### A search over strain along [0001] under uniaxial stress for a chosen minimum direct gap of Zn4Hg4SeS7 (P3m1)

Calculations with PBE in the unnamed plane-wave code were used to determine at which strain along [0001] under uniaxial stress the minimum direct gap of Zn4Hg4SeS7 (P3m1) came to 0.251 eV, within 0.007 eV. Runs could be performed only at -4.5, -3, -1.5 and 0 %.

The first run, at 0 %, gave 0.153 eV. Since the first run was at the limit of the range and gave too low a value, every remaining candidate lay on one side of it. The following run used -3 % and returned 0.256 eV. That value was close enough to 0.251 eV, and no further runs were made. In total the search took two runs.